The candidates are 11 crystals that contain oxygen. The goal is a band gap of 4.21 eV, within 0.20 eV. We calculate the band gap of one candidate after another, with PBE in GPAW 26.7.0. Before these calculations, the structures were relaxed with LDA. The mean atomic mass of each candidate is already known:

```
candidate  structure  mean atomic mass (u)
AgBiO2          C2/m                  87.2
HfTi3O8         C222                  37.5
SiO2          C222_1                  20.0
SiGeN2O           Cc                  28.9
CoGeBi2O6         R3                  64.6
MoGeO4          Cmmm                  38.8
MgZnO2         P-4m2                  30.4
Hf2TiWO8        Cmmm                  59.7
Ca2TaAlO6       I4/m                  38.4
MoGeO4         I-4m2                  38.8
Li2TaNbO6       C2/c                  38.4
```

Among crystals that contain oxygen, earlier results link mean atomic mass and band gap. A higher mean atomic mass mostly means a smaller band gap. We pick candidates on that basis.

Li2TaNbO6 is calculated first. Its band gap is 3.74 eV.

Below the target. The next candidate, HfTi3O8, has a lower mean atomic mass of 37.5 u. It gives 2.38 eV.

HfTi3O8 went the wrong way, against the rule of thumb. The mean atomic mass alone does not decide the result. We continue. Since the value is too low, the next choice is SiO2, whose mean atomic mass of 20.0 u is lower. It yields 5.77 eV.

Draw a straight line through the last two results. It meets the target at a mean atomic mass of about 28.1 u. So we try SiGeN2O, whose mean atomic mass is 28.9 u. It gives 4.09 eV.

The result meets 4.21 eV. This is the crystal we sought, found after four runs.